The question is at which shear strain between [11-20] and [0001] the mean nearest-neighbour distance of TiTaC2 (R-3m) equals 2.127 Å, to within 0.003 Å. It is answered by PBEsol calculations carried out in VASP 6.6.1. Runs are available only at the following settings: 0, +1.8, +3.6 and +5.4 %.

First run: setting +1.8 %, result 2.163 Å. Result too high. To establish the direction, the next run is at +3.6 %: 2.146 Å. The last two results, joined by a straight line, put the target near +5.6 %. The run is made at +5.4 %, the closest available setting, and gives 2.129 Å. The tolerance is met. No further runs are made.

All runs described above are listed below in order of execution.

| strain (%) | mean nearest-neighbour distance (Å) |
|---|---|
| 1.8 | 2.163 |
| 3.6 | 2.146 |
| 5.4 | 2.129 |